## Finding the pressure that gives ScInN2 (P4/mmm) a chosen mean nearest-neighbour distance

We want to find the pressure at which ScInN2 (P4/mmm) has a mean nearest-neighbour distance of 2.298 Å, within 0.001 Å. To find it, we use calculations with PBE, carried out in SIESTA. Calculations are available only at the following settings: 0, 1.5, 3 and 4.5 GPa.

The search begins at 0 GPa, where the result is 2.311 Å.

The value so far is too high. Since pressure usually brings the atoms closer together, the next setting should lie on the side this indicates, so we try 3 GPa. It gives 2.298 Å.

That is close enough to 2.298 Å, and the search stops after two runs.